The Debye temperature of 14 crystals of three elements is not yet known. One with 435 K, within 20 K, is wanted. They are calculated one at a time with PET-OMat-S in UPET.

The candidates and their known mean atomic mass are as follows:

| candidate | mean atomic mass (u) |
|---|---|
| Si3Ge5Sn2 (Cm) | 68.48 |
| AgPd2Sn2 (P3m1) | 111.63 |
| ZrV2C3 (I4/mmm) | 38.19 |
| W3MoN4 (P3m1) | 87.94 |
| NiAuSn8 (C222) | 120.53 |
| MgGeN2 (R3m) | 31.24 |
| MoSe2O9 (Cmmm) | 33.16 |
| Cu2PbS2 (I4/mmm) | 79.68 |
| Al3Sb2As (Cm) | 66.56 |
| ZrAl2Cu (P4/nmm) | 52.18 |
| Ti3CN2 (Cmcm) | 30.60 |
| Nb2W3Mo2 (C2/m) | 132.75 |
| NaMgAs (P4/nmm) | 40.74 |
| SrNi2O3 (Cmmm) | 42.17 |

The candidates are crystals of three elements. In earlier results for such crystals, a higher mean atomic mass mostly went with a lower Debye temperature. This rule guides the search. Cu2PbS2 goes first and gives 152 K. Since this falls short of the target, the search moves to a lower mean atomic mass. MoSe2O9 has 33.16 u and gives 685 K. The linear estimate from the last two results is a mean atomic mass of about 54.98 u. Among the remaining candidates, ZrAl2Cu is nearest, with 52.18 u. The result is 409 K. Joining the last two results with a straight line gives a target mean atomic mass of about 50.39 u. Next is SrNi2O3, the closest left at 42.17 u. It gives 432 K. This is the crystal that was sought. The search ends.